Locating a chosen defect formation energy within point defects in crystals that contain scandium

To find which of 14 point defects in crystals that contain scandium has a defect formation energy of 9.396 eV within 0.600 eV, I calculated the candidates one by one with PBEsol in the unnamed plane-wave code. The outward shift of the neighbours of each candidate is known from earlier calculations and is listed below.

```
candidate        crystal structure                                                defect  mean outward shift of neighbours (Å)
ScAl3Ga2N6                      Cm             N vacancy (site 2 of 6), cell of 35 atoms                                   0.0
ScPd7As2                    I4/mmm                          As vacancy, cell of 29 atoms                                  −0.1
NaScZn4As4                    P2/m            Zn vacancy (7-fold site), cell of 29 atoms                                  −0.1
ScZrHg6                      P-6m2     Sc-on-Hg antisite (site 1 of 2), cell of 24 atoms                                   0.0
Sc2GaInO6                       R3            Sc vacancy (site 1 of 2), cell of 39 atoms                                   0.2
Sc2Si2O7                      C2/m                          Sc vacancy, cell of 32 atoms                                   0.4
Sc5As4Se                      I4/m  Sc vacancy (next to 5 As and 1 Se), cell of 29 atoms                                   0.0
LaScPd6                     P4/mmm                   Sc-on-La antisite, cell of 32 atoms                                  −0.1
Sc3Al3GaIn4BN12                 P3            In vacancy (site 3 of 4), cell of 23 atoms                                   0.0
LaScSb                      I4/mmm                   Sb-on-Sc antisite, cell of 30 atoms                                   0.0
Sc7AlN8                       C2/m            Sc vacancy (site 1 of 4), cell of 31 atoms                                   0.1
ScNbPb2O6                     Amm2            O vacancy (next to 1 Nb), cell of 29 atoms                                   0.3
Sc2GeTe3Se                    Imm2  Sc vacancy (next to 2 Se and 4 Te), cell of 34 atoms                                   0.1
ScAl2N3                     P6_3mc   N vacancy (next to 1 Al and 3 Sc), cell of 47 atoms                                  −0.1
```

I picked the next candidate using a trend seen in earlier results for point defects in crystals that contain scandium, where those with a larger outward shift of the neighbours mostly also have a higher defect formation energy. The defect formation energy of the Zn vacancy in NaScZn4As4, the first candidate, is 1.335 eV. To raise the result, I turned to the Sc vacancy in Sc2GaInO6, which has a larger outward shift of the neighbours of 0.2 Å. Its result is 13.490 eV. Because this is too high, I picked the Sc vacancy in Sc7AlN8 next, with a smaller outward shift of the neighbours (0.1 Å). The calculation yields 9.691 eV. The search therefore ends here, with this crystal as the one sought.